## Which biaxial strain in the (100) plane gives MgSiO3 (C2/m) the wanted band gap

Using GPAW 26.7.0 with PBEsol, runs for MgSiO3 (C2/m) at different values of biaxial strain in the (100) plane are made until the band gap comes within 0.040 eV of 4.276 eV. For the structures, a prior LDA relaxation was used. Only -3, -1.5, 0, +1.5 and +3 % are available as settings for the runs.

Starting point +1.5 % yields 4.514 eV.

The value lies above the target. Since one run cannot tell which direction helps, a second is made at -1.5 %, with 4.942 eV.

From the last two runs, a linear estimate gives roughly +3.2 %. The closest setting that can be run is +3 %, and it yields 4.297 eV.

Close enough to 4.276 eV. Done after three runs.

Below is the full list of runs, kept in the order in which they were done.

```
strain (%),band gap (eV)
1.5,4.514
-1.5,4.942
3,4.297
```